### On the dependence of the volume per atom of CdS (zinc blende) on share of Cd replaced by Mg

The aim is to find, by calculation with SCAN in GPAW 26.7.0, the share of Cd replaced by Mg for which the volume per atom of CdS (zinc blende) equals 23.432 Å³ within 0.100 Å³. Calculations are available at 0, 25, 50, 75 and 100 % and at no other settings.

A first calculation is made at 25 % and returns 24.434 Å³.

Too high as it stands, the result leaves open which direction to take, so a second calculation follows at 50 %. It yields 23.788 Å³.

Fitting a straight line to the last two runs gives an estimate of about 64 % for the target. With 75 % as the nearest available setting, the result is 23.173 Å³.

Although the results for the neighbouring settings 50 % and 75 % enclose the target of 23.432 Å³, both remain outside the tolerance. The best of them is 75 %, which gives 23.173 Å³. By linear interpolation the target would be reached at about 64 %.